Finding a wanted mean nearest-neighbour distance among crystals of space group R-3

The task is to identify, from 9 crystals of space group R-3, a crystal whose mean nearest-neighbour distance equals 2.52 Å within 0.02 Å. I proceed candidate by candidate, calculating the mean nearest-neighbour distance with rev-vdW-DF2 in VASP 6.6.1. The candidates and their known mean atomic masses are as follows.

| candidate | mean atomic mass (u) |
|---|---|
| Na2ReI6 | 110.4 |
| AgBiP2Se6 | 85.3 |
| MnPTe3 | 93.7 |
| MgTiO3 | 24.0 |
| GeSnO3 | 47.9 |
| MgSnO3 | 38.2 |
| HfCl3 | 71.2 |
| CoSnO3 | 45.1 |
| AlPSe3 | 59.0 |

Among crystals of space group R-3, a higher mean atomic mass has mostly gone together with a larger mean nearest-neighbour distance in earlier results, and I let this guide my choice.

For MgSnO3, the first candidate, I obtain 2.05 Å. The result is below the target. Moving to a higher mean atomic mass, I took AgBiP2Se6, at 85.3 u, which gives 2.35 Å. Too low. The next choice is therefore MnPTe3, with a higher mean atomic mass of 93.7 u. Its result is 2.52 Å. That matches the target of 2.52 Å, and the search among the crystals is complete.